My aim was a crystal with an electron affinity of 4.015 eV, within 0.100 eV, chosen from 11 films with (001) faces that contain silicon. I calculated each candidate's electron affinity in turn with PBEsol in VASP. For each candidate, the band gap is known from earlier calculations. Here are the values.

```
candidate,crystal structure,film,band gap (eV)
SiO2(001),P4_12_12,8.8 Å,3.62
AlInSi2O7(001),–,"9 Å, In at the surface",2.09
SiGe4(001),C2/m,"8.5 Å, H-capped",1.29
Si2Sn3O10(001),–,"8 Å, Si at the surface",0.62
SiN2(001),Pa-3,4.4 Å,2.90
Zr3Si3S4O8(001),–,"8 Å, S at the surface",1.21
KAgSiO3(001),C2/c,5.0 Å,2.55
Si3Sn(001),Cmcm,"4.0 Å, H-capped",1.99
SiGeO4(001),P-42_1m,11.2 Å,1.02
SiGe2F(001),–,"10 Å, H-capped, F at the surface",0.58
SiGe2Br(001),–,"10 Å, H-capped, Br at the surface",0.62
```

In earlier results for films with (001) faces that contain silicon, a larger band gap is mostly paired with a smaller electron affinity. I used that pattern to decide which candidate to try.

First up is SiN2(001), with an electron affinity of 2.827 eV. That is too low, so next comes a crystal with a smaller band gap: AlInSi2O7(001), with 2.09 eV. It gives 2.930 eV. The value is too low, so the next candidate has a smaller band gap: SiGe4(001), at 1.29 eV, giving 3.505 eV. By a straight line through the last two points, the target should lie at a band gap near 0.58 eV. I chose SiGe2F(001) (0.58 eV) and got 6.383 eV. A straight line through the last two results puts the target at a band gap of about 1.16 eV. Of the remaining candidates, Zr3Si3S4O8(001) comes nearest (1.21 eV), and it gives 4.747 eV. So the trail goes cold. The rule behind my search, read together with the values already in hand, points to a band gap somewhere from 1.21 eV to 1.29 eV. None of the untried crystals has one there. Of everything I computed, SiGe4(001) came nearest, with 3.505 eV.